# Search over the strain along [11-20] under uniaxial stress for a desired volume per atom of Ga4TeSe3 (P3m1)

We want to find the strain along [11-20] under uniaxial stress at which Ga4TeSe3 (P3m1) has a volume per atom of 25.78 Å³, allowing a tolerance of 0.03 Å³. The calculations use PBE+D3(BJ) in GPAW. Only the settings -2.4, -1.2, 0, +1.2 and +2.4 % were available for the runs.

A first calculation at 0 % gives a value of 25.96 Å³. With the value too high, the choice of the next setting follows from the fact that stretching a crystal usually gives it more volume. Accordingly, -1.2 % is tried next, and it yields 25.78 Å³. This is within the tolerance of the target, so the search ends here.